Objective: an elastic constant C12 of 141.28 GPa ± 5.00 GPa among 11 crystals of three elements. Method: PET-OMAD-S in UPET 0.3.1, one candidate per run.

Starting point: mean nearest-neighbour distance per candidate, from earlier calculations.

| candidate | mean nearest-neighbour distance (Å) |
|---|---|
| CaWO4 (I4_1/a) | 1.90 |
| LaRu2Si2 (I4/mmm) | 2.55 |
| NbMoSi (P-62m) | 2.55 |
| Sc4AlN5 (I4/m) | 2.16 |
| CrW2O9 (P-3m1) | 1.84 |
| CdPb2Se3 (P-3m1) | 2.94 |
| HfMoC (P3m1) | 2.17 |
| InCuSn (P4mm) | 2.89 |
| CdBi2S4 (I-42d) | 2.60 |
| TiGaNi2 (Heusler) | 2.52 |
| LiYSe2 (R-3m) | 2.80 |

Earlier results for crystals of three elements show that those with a larger mean nearest-neighbour distance mostly have a lower elastic constant C12. This guides the choice of candidates.

Run 1: LiYSe2, 23.56 GPa. Since the result is below target, CaWO4 is chosen for its smaller mean nearest-neighbour distance of 1.90 Å. It gives 69.64 GPa. Too low. Moving to a smaller mean nearest-neighbour distance, CrW2O9 (1.84 Å) is calculated and yields 141.48 GPa. This crystal meets the target, and no further candidates need to be checked.